## Finding the thickness of a film with (010) faces that gives MgZn2O3 (Imm2) a target band gap

This section finds the thickness of a film with (010) faces that gives MgZn2O3 (Imm2) a band gap of 1.885 eV. The tolerance is 0.020 eV. PBEsol calculations in GPAW are used. Only the settings 4.8, 9.7, 14.5 and 19.4 Å can be used.

First run: 9.7 Å, giving 1.745 eV. This lies below the target. A second setting, 14.5 Å, is tried to find the direction. The result is 1.579 eV. We reverse direction and run at 4.8 Å. The result is 1.898 eV. This value is within the tolerance of the target. The search took three runs in total.